Among 11 crystals of four elements, we look for one with a band gap of 2.530 eV, within 0.300 eV. We calculate candidates one by one with PBEsol in CP2K.

The table lists the mean nearest-neighbour distance of every candidate, taken from earlier calculations.

```
candidate	mean nearest-neighbour distance (Å)
ScAl2GaS6 (R3)	2.4034
ZrHf2SiO8 (Pmm2)	1.9760
LiZnPSe4 (I-4)	2.3184
CsRbMg2F6 (P4/mmm)	2.2382
Ge2Sn4Te3Se3 (P2/m)	2.9776
AlGa3PN3 (Pm)	1.9833
Ga2CuPS2 (I-4m2)	2.3049
Ba2Zr2Te3Se3 (P-6m2)	2.9601
TiWSiGe (Pmm2)	2.6170
TiTaCo9W (P4mm)	2.4889
SrBPF10 (P-62m)	1.6120
```

The choice follows a trend seen in earlier results for crystals of four elements. Those with a larger mean nearest-neighbour distance mostly have a smaller band gap.

The first candidate is Ga2CuPS2. It gives 0.252 eV.

Too low. A smaller mean nearest-neighbour distance should help, so we try ZrHf2SiO8 (1.9760 Å) and get 1.751 eV.

That is too low, so we turn to a crystal with a smaller mean nearest-neighbour distance: SrBPF10, with 1.6120 Å. It gives 7.164 eV.

The three runs do not produce a match. We expect the wanted crystal to have a mean nearest-neighbour distance between 1.6120 Å and 1.9760 Å, based on the results so far and the guiding rule, yet no untried candidate falls between these values. The closest result remains 1.751 eV, for ZrHf2SiO8.